We are looking for a crystal among 11 crystals of three elements with a mean nearest-neighbour distance of 2.24 Å, give or take 0.03 Å. Each candidate is calculated in turn with PBE in VASP. Here are the candidates with their known mean atomic mass:

<table>
<tr><th>candidate</th><th>mean atomic mass (u)</th></tr>
<tr><td>TaAgRu2 (Heusler)</td><td>122.7</td></tr>
<tr><td>Si3CO8 (C2)</td><td>18.7</td></tr>
<tr><td>NiRuSi4 (R-3m)</td><td>45.4</td></tr>
<tr><td>Al2Ni7Sn2 (P-6m2)</td><td>63.8</td></tr>
<tr><td>Mg2HgSe3 (P-3m1)</td><td>81.0</td></tr>
<tr><td>K4Sb2O5 (Amm2)</td><td>43.6</td></tr>
<tr><td>Nb3V3Mn2 (R3m)</td><td>67.7</td></tr>
<tr><td>Ag2AuSb (P3m1)</td><td>133.6</td></tr>
<tr><td>La3YO6 (Cm)</td><td>60.2</td></tr>
<tr><td>In3As2P (I-4m2)</td><td>87.5</td></tr>
<tr><td>NbW3O8 (P2/m)</td><td>64.4</td></tr>
</table>

To choose among the candidates, we lean on earlier results for crystals of three elements. In those, a higher mean atomic mass mostly came with a larger mean nearest-neighbour distance.

First up is Nb3V3Mn2, with a mean nearest-neighbour distance of 2.60 Å. That is too high. The next candidate, K4Sb2O5, has a lower mean atomic mass (43.6 u) and gives 2.25 Å. This crystal meets the target of 2.24 Å within the tolerance, and the search ends.